The question to be answered is at which biaxial strain in the (001) plane the strain normal to the plane of Si3Ge2SnC2 (Cm) reaches -0.38 %, within 0.07 %. It is answered by calculations with PBE in GPAW 26.7.0. Calculations can be carried out at the following settings only: -1, -0.5, +0.5 and +1 %.

A starting value of 0.37 % is obtained at -0.5 %.

The next setting is fixed by the observation that a crystal that is stretched in a plane usually gets thinner across it. As the present value is too high, the run is made at +1 %. It gives -0.75 %.

If the last two points are joined by a straight line, the target is met at roughly +0.50 %. At +0.5 %, the nearest setting that can be used, the result is -0.39 %.

The required value, -0.38 %, is reproduced within the tolerance, and the search is concluded.